### Target elastic constant C11 among crystals that contain platinum

This section searches 12 crystals that contain platinum for an elastic constant C11 of 172.57 GPa ± 7.00 GPa. Calculations use rev-vdW-DF2 in VASP, one candidate at a time.

For each candidate, the mean nearest-neighbour distance from earlier calculations is listed below.

| candidate | mean nearest-neighbour distance (Å) |
|---|---|
| HfPtSi (half-Heusler) | 2.630 |
| PtRu3 (Cu3Au type) | 2.702 |
| PtS2 (CdI2 type) | 2.404 |
| NiPt3 (Cu3Au type) | 2.727 |
| Pd3Pt (Cu3Au type) | 2.768 |
| PtS2 (P6_3mc) | 2.400 |
| PtTe2 (CdI2 type) | 2.721 |
| ScPtSb (half-Heusler) | 2.753 |
| NbPtSe2S2 (P3m1) | 2.490 |
| HfPtS4 (P3m1) | 2.470 |
| Cu3Pt (Cu3Au type) | 2.620 |
| MnPt3 (Cu3Au type) | 2.760 |

The choice of the next candidate follows a trend seen in earlier results for crystals that contain platinum: a larger mean nearest-neighbour distance mostly comes with a higher elastic constant C11.

Candidate 1: PtS2 (CdI2 type), result 209.79 GPa. This is too high, so a crystal with a smaller mean nearest-neighbour distance is next: PtS2 (P6_3mc), with 2.400 Å. It gives 174.05 GPa. This is the crystal being searched for, and the search ends.